**Crystals that contain chromium: identification of a crystal with a specified longitudinal speed of sound**

Task: among 12 crystals that contain chromium, find one with a longitudinal speed of sound of 9.1 km/s ± 0.2 km/s. Candidates are calculated one by one with PET-OMat-S in UPET 0.3.1. For reference, the volume per atom of each candidate, known from previous calculations, is tabulated here.

```
candidate          volume per atom (Å³)
NbCrMo2C2 (P3m1)                   12.3
CrC (rock salt)                     8.4
Mg2CrMoN4 (P-3m1)                   9.3
ZrHf2Cr3N6 (Amm2)                  10.6
TaCr4C5 (R-3m)                      9.1
CrMoTe2C2 (P2/m)                   16.7
CrFeTe2 (Imm2)                     21.0
Cr2TlBiO6 (Pmm2)                   13.6
CrW7 (C2/m)                        15.7
Cr5W3 (Cmm2)                       13.5
CrNi5 (Cmmm)                       10.9
CrReO4 (P-43m)                     14.7
```

Earlier results for crystals that contain chromium show that those with a larger volume per atom mostly have a lower longitudinal speed of sound. This trend, which holds for crystals that contain chromium, was used to guide the choice.

The search begins with ZrHf2Cr3N6, which gives 6.4 km/s.

Below target, hence a candidate with a smaller volume per atom: CrC (volume per atom 8.4 Å³) gives 9.1 km/s.

This result meets the target of 9.1 km/s, so the crystal sought has been found, after two runs.